We're looking among 12 crystals that contain cobalt for one with a density of states near the Fermi level of 1.238 states/eV per atom, give or take 0.040 states/eV per atom. Each candidate is calculated with RPBE in GPAW, one after the other. We took the structures as relaxed with PBE and then ran the calculations on them.

The table gives the mean atomic mass for each candidate, which we have already.

| candidate | structure | mean atomic mass (u) |
|---|---|---|
| CoRu2 | CdI2 type | 87.02 |
| InCo2Cu | P3m1 | 74.06 |
| CoNiB2 | Amm2 | 34.81 |
| Fe4Co3Pt | P4/mmm | 74.41 |
| TiAl2Co2W | Imm2 | 67.26 |
| CdCoO2 | P4/mmm | 50.84 |
| Ce2AlCo2As | P4mm | 83.33 |
| Co2CuAg | P3m1 | 72.32 |
| VCo2Sn | Heusler | 71.88 |
| Co2RuSi | Heusler | 61.76 |
| CoNiSi2 | Pmc2_1 | 43.45 |
| FeCoNi2B4 | Pm | 34.43 |

We can lean on what is known for crystals that contain cobalt. There, those with a higher mean atomic mass have mostly shown a higher density of states near the Fermi level, and this guides the choice.

So we try FeCoNi2B4 first, and the density of states near the Fermi level is 0.441 states/eV per atom. The value is below the target, so we move to TiAl2Co2W, with its higher mean atomic mass of 67.26 u. It gives 1.236 states/eV per atom. That meets the target of 1.238 states/eV per atom within the tolerance, so this crystal is the answer. The search took two runs.